I searched for the thickness of a hydrogen-capped film with (11-20) faces that gave Si (P6_3/mmc) a minimum direct gap of 3.5 eV within 0.1 eV, calculating each setting with r2SCAN in the unnamed plane-wave code. Runs were possible at 3.8, 7.7, 11.5 and 15.3 Å and at no other settings.

At 7.7 Å, the first result was 2.2 eV.

The result fell short of the target, and I did not yet know which way to go, so I ran 3.8 Å next to find out. It gave 3.5 eV. That matched the target of 3.5 eV within the tolerance, so I stopped.